The aim is to establish the pressure for which the lattice parameter a of KAuSeO6 (P312) lies within 0.006 Å of 5.056 Å. To this end, runs at several settings were made with PBE in VASP. It should be understood that results can be obtained solely at 0, 4, 8 and 12 GPa.

A first calculation at 0 GPa yields 5.118 Å. The next run uses 4 GPa and gives 5.072 Å. This setting was chosen because the value so far was too high, and pressure usually shortens the lattice parameters. The direction was right, the distance too small. A run at 8 GPa, beyond the last setting, gives 5.041 Å. For the neighbouring settings 4 GPa and 8 GPa, the results lie on either side of the target of 5.056 Å. Neither is close enough to it. A linear estimate puts the target at about 6.1 GPa, and the closest of the available settings is 8 GPa, which gives 5.041 Å.